### Finding a given effective electron mass among crystals that contain magnesium

Which of 12 crystals that contain magnesium has an effective electron mass of 0.25 mₑ, within 0.01 mₑ? The effective electron mass is calculated with LDA in GPAW 26.7.0, one candidate at a time. These calculations start from structures already relaxed with PBEsol.

Below are the candidates with their minimum direct gap, taken from earlier calculations.

| candidate | minimum direct gap (eV) |
|---|---|
| MgCdSe2 (P3m1) | 1.16 |
| MgZn3Hg2S6 (Cm) | 0.78 |
| BaMg2Bi2 (P-3m1) | 0.56 |
| MgScSe2I (I-4m2) | 1.54 |
| MgCd2Te2Se (P3m1) | 0.68 |
| MgCd5TeSe5 (Cm) | 0.45 |
| KLiMgTe2 (I-4m2) | 2.10 |
| Mg2ZnCdTe4 (Pm) | 1.12 |
| MgZnO2 (Pmc2_1) | 2.06 |
| Mg2ZnCdO4 (P4mm) | 2.12 |
| Mg2ZnCdS4 (Pm) | 1.88 |
| MgAg2SiS4 (I-4) | 1.79 |

The choice is guided by earlier results. For crystals that contain magnesium, a larger minimum direct gap mostly means a larger effective electron mass.

We start with Mg2ZnCdTe4, which gives 0.10 mₑ. Too low. Next comes Mg2ZnCdS4, whose minimum direct gap is larger at 1.88 eV. Its result is 0.18 mₑ. Since the result is too low, the next choice is Mg2ZnCdO4, with a larger minimum direct gap of 2.12 eV. The calculation gives 0.25 mₑ. The result matches the target within the tolerance. The search ends with this crystal after three runs.